# Strain along [001] under uniaxial stress required for a target volume per atom of MnCuSb (I-4m2)

The strain along [001] under uniaxial stress is sought at which MnCuSb (I-4m2) has a volume per atom of 17.703 Å³ within 0.010 Å³. Each run is a PBEsol calculation in GPAW 26.7.0. The accessible settings are limited to -2, -1, 0, +1 and +2 %.

First run: 0 %, with 17.802 Å³.
Because stretching a crystal usually gives it more volume, a value that is too high calls for a move to −2 %. That setting gives 17.706 Å³.
The target 17.703 Å³ is met within the tolerance, which ends the search after two runs.